At which biaxial strain in the (001) plane does the in-plane stress of TaRu (P4/mmm) reach −6.3 GPa, give or take 0.6 GPa? Calculations with PBE in VASP 6.6.1 can answer that. Only -2, -1, +1 and +2 % are available as settings for the runs.

The first run, at −1 %, gives −3.0 GPa. The value so far is too high. Since more stretching needs more tensile stress, the next setting to try is −2 %, which gives −6.6 GPa. With this result inside the tolerance, the search is complete after two runs.